## Finding the biaxial strain in the (0001) plane that gives HfS2 (CdI2 type) a chosen density

The question is this. At what biaxial strain in the (0001) plane does the density of HfS2 (CdI2 type) reach 6.012 g/cm³, within 0.030 g/cm³? We answer it with PBE+D3(BJ) calculations in GPAW. Bear in mind that the runs are limited to -1.5, 0, +1.5 and +3 %.

The first run is at +1.5 %. It gives 6.084 g/cm³. So far the value is too high. Since stretching a crystal usually lowers its density, the search moves to +3 %. The result is 5.949 g/cm³. Settings +1.5 % and +3 % sit next to each other. Their results lie either side of 6.012 g/cm³. Neither falls within the tolerance. The best available is +3 %, at 5.949 g/cm³. Drawing a line between the two results gives about +2.3 %.